### Searching crystals that contain aluminium for a crystal with a given formation energy

Among 8 crystals that contain aluminium, we look for a formation energy of −0.3789 eV/atom within 0.0200 eV/atom, running PET-OMat-S calculations in UPET 0.3.1 for one candidate at a time. Earlier calculations provide the mean nearest-neighbour distance of each candidate, listed below.

| candidate | structure | mean nearest-neighbour distance (Å) |
|---|---|---|
| TaAlCoRu | P4mm | 2.615 |
| Al5Ag3 | Amm2 | 2.729 |
| Al2In3Sb5 | Imm2 | 2.752 |
| Al3Ga3As5P | P3m1 | 2.458 |
| TiAl8Pt3 | C222 | 2.640 |
| GaAl3N4 | P-43m | 1.914 |
| AlGaIn2As4 | R3m | 2.534 |
| Al3Sb2As | P-4m2 | 2.606 |

For crystals that contain aluminium, earlier results show that the formation energy mostly rises with the mean nearest-neighbour distance, with a larger mean nearest-neighbour distance giving a higher formation energy. This steers the search. For Al2In3Sb5, the first candidate, we get −0.1182 eV/atom. Too high. We therefore turn to AlGaIn2As4, whose mean nearest-neighbour distance is smaller at 2.534 Å, and obtain −0.2928 eV/atom. By linear estimate from the last two results, the target lies near a mean nearest-neighbour distance of 2.426 Å. The closest remaining candidate, Al3Ga3As5P at 2.458 Å, gives −0.4142 eV/atom. With three runs complete, we find no crystal that meets the goal of −0.3789 eV/atom. The data and the guiding rule call for a mean nearest-neighbour distance from 2.458 Å to 2.534 Å, and no untried candidate lies in that window. The closest we get is −0.4142 eV/atom, for Al3Ga3As5P.